### On the pressure required for a prescribed change in volume per atom of SnTe (rock salt)

Calculations with LDA in CP2K 2026.2 are used to find the pressure at which the change in volume per atom of SnTe (rock salt) is -3.7 %, within 0.1 %. Only the settings 0.5, 1, 1.5 and 2 GPa are accessible to the calculations.

Starting at 1 GPa, the calculation returns -1.9 %. As the result is too high and its dependence on the setting is not yet known, a second run follows at 1.5 GPa, which yields -2.8 %. A straight line through the last two runs reaches the target at about 2.00 GPa. The nearest available setting, 2 GPa, gives -3.7 %. With this result inside the tolerance, the search ends.